### Search for the biaxial strain in the (0001) plane that gives Al2PN (P3m1) a target strain normal to the plane

For Al2PN (P3m1), the biaxial strain in the (0001) plane is varied until the strain normal to the plane equals -0.506 % within 0.050 %. All runs use PBEsol in VASP. Calculations are possible at -1, -0.5, +0.5 and +1 % and at no other setting.

The first run is made at -1 %. Result: 0.556 %. So far the result is too high. It is known that a crystal that is stretched in a plane usually gets thinner across it. The next setting was therefore +0.5 %, which gave -0.254 %. A straight line through the last two runs reaches the target at about +0.97 %. The nearest available setting, +1 %, gives -0.528 %. The target of -0.506 % is met within the tolerance. The search is complete after three runs.